Among 11 crystals of space group Cm, one is sought whose effective electron mass equals 0.180 mₑ within 0.030 mₑ. The candidates are calculated one after the other with PBEsol in VASP.

Earlier calculations provide the minimum direct gap for every candidate, as shown below.

| candidate | minimum direct gap (eV) |
|---|---|
| ScGa2N3 | 2.17 |
| Al2Ga2As3P | 0.99 |
| NbVMoO8 | 1.57 |
| Cu4I3Cl | 0.77 |
| ScGa2In3N6 | 0.82 |
| Y2ScInN4 | 1.29 |
| Ga5SbAs2P2 | 0.49 |
| Y2Sc2Al3N7 | 1.40 |
| GaSb2N3 | 0.88 |
| YGa2BN4 | 1.51 |
| GaIn4AsP4 | 0.39 |

Since earlier results for crystals of space group Cm show that a larger minimum direct gap mostly accompanies a larger effective electron mass, this relation serves as a guide in choosing among the candidates. The first crystal calculated is Y2ScInN4, with a result of 0.366 mₑ. Since the value is too high, a candidate with a smaller minimum direct gap is chosen, namely GaSb2N3 (0.88 eV). The calculation gives 0.845 mₑ. The result for GaSb2N3 moved away from the target, contrary to the rule of thumb. The minimum direct gap is therefore not all that determines the result. The search continues. To lower the result, the search moves to a smaller minimum direct gap: GaIn4AsP4, with 0.39 eV, gives 0.040 mₑ. The last two results suggest, by a linear estimate, a minimum direct gap of about 0.48 eV. Ga5SbAs2P2 is closest among those left, at 0.49 eV. It yields 0.048 mₑ. The value is too low. Taking Cu4I3Cl next, whose minimum direct gap is 0.77 eV and thus larger, gives 0.177 mₑ. This lies within the tolerance, and the crystal is accordingly the one sought.